Search over share of S replaced by Te for a chosen work function of TaS2 (single layer)

Calculations with PBEsol in Quantum ESPRESSO 7.5 were used to find at which share of S replaced by Te the work function of TaS2 (single layer) came to 5.177 eV, within 0.040 eV. The runs were restricted to the following settings: 0, 33.3, 66.7 and 100 %.

Starting at 66.7 %, the calculation returned 4.485 eV. With the result too low and no direction yet known, the next run was placed at 100 %. It gave 4.466 eV. The last step had gone the wrong way, so the next run was made on the other side, at 33.3 %. It gave 4.725 eV. The result had moved toward the target without reaching it, so 0 %, further in the same direction, was tried next and gave 5.166 eV. This was within the tolerance, and the search ended.